### Finding the biaxial strain in the (001) plane that gives SrCaCu2O4 (I4/mmm) a chosen strain normal to the plane

The aim here is to find the biaxial strain in the (001) plane that gives SrCaCu2O4 (I4/mmm) a strain normal to the plane of −0.40 % within 0.04 %. All calculations were done with PBE in VASP. Only -1, -0.5, +0.5 and +1 % can be used as settings.

I started at −1 %, which gives 0.44 %.

At this point the result was too high. It is known that a crystal that is stretched in a plane usually gets thinner across it, so the next run used −0.5 % and gave 0.22 %.

Drawing a straight line through the two most recent results puts the target at roughly +0.91 %. The nearest setting I can use is +1 %. It gives −0.40 %.

This is within the tolerance of the target, so I stopped the search here.